We want the strain along [010] under uniaxial stress at which GaIn2P3 (Imm2) has a maximum zone-centre phonon frequency without LO shift of 359.10 cm⁻¹, give or take 0.60 cm⁻¹. To find it we run PET-OMAD-S calculations with UPET 0.3.1. What we have to work with is a fixed set of settings, namely -1.6, -0.8, 0, +0.8 and +1.6 %.

Our opening run at 0 % yields 354.98 cm⁻¹. Too low, but one run alone doesn't show the direction, so we try -0.8 % next and get 357.99 cm⁻¹. The step was in the right direction but too small. At -1.6 %, further on, we get 361.04 cm⁻¹. No available setting reaches the target. Between -1.6 % and -0.8 %, which are neighbours, the results straddle 359.10 cm⁻¹ without either landing within the tolerance. The closer result belongs to -0.8 %, at 357.99 cm⁻¹, and if we draw a straight line between the two points, the target falls at about -1.09 %.

To keep track of everything, the table below collects every run described above, in the order it was made.

| strain (%) | max. phonon at Γ, no LO shift (cm⁻¹) |
|---|---|
| 0 | 354.98 |
| -0.8 | 357.99 |
| -1.6 | 361.04 |